Selecting from crystals of four elements by minimum direct gap

This search looks through 11 crystals of four elements for a minimum direct gap of 3.23 eV, within 0.10 eV. I ran revPBE+D3(BJ) calculations in VASP for one candidate after another. I took the structures from an earlier relaxation at the PBE level.

Known mean atomic mass of the candidates:

| candidate | structure | mean atomic mass (u) |
|---|---|---|
| NaLiAl2O4 | Pc | 18 |
| GaIn4As2P3 | I-4m2 | 77 |
| MgZnSeS | P3m1 | 50 |
| Al2GaBN4 | Pm | 24 |
| Cs2TlBiBr6 | Fm-3m | 116 |
| MgCdSeS | R3m | 62 |
| KBa4P3O | I4/mcm | 77 |
| KBa4Sb3O | I4/mcm | 108 |
| AlGaCu2O4 | P-3m1 | 36 |
| In2Cd3GeO8 | Cm | 55 |
| KBa4Bi3O | I4/mcm | 137 |

Earlier results for crystals of four elements show that those with a higher mean atomic mass mostly have a smaller minimum direct gap. I use this to guide the choice. I started with Cs2TlBiBr6 and obtained 1.81 eV. To bring the value up, I picked GaIn4As2P3, with a lower mean atomic mass (77 u), and got 0.16 eV. Contrary to the rule of thumb, GaIn4As2P3 lies further from the target. The mean atomic mass is evidently not all that counts, and I went on with further candidates. Since the value falls short of the target, I took NaLiAl2O4, whose mean atomic mass is lower at 18 u. The result was 4.52 eV. Linear estimate: mean atomic mass of about 35 u. Nearest remaining candidate: AlGaCu2O4, 36 u. Result: 1.99 eV. The two latest results, joined by a straight line, point to a mean atomic mass of roughly 27 u. I chose Al2GaBN4, whose mean atomic mass of 24 u is closest, and got 3.21 eV. For Al2GaBN4 I obtained 3.21 eV, which meets the target. In total I needed five runs.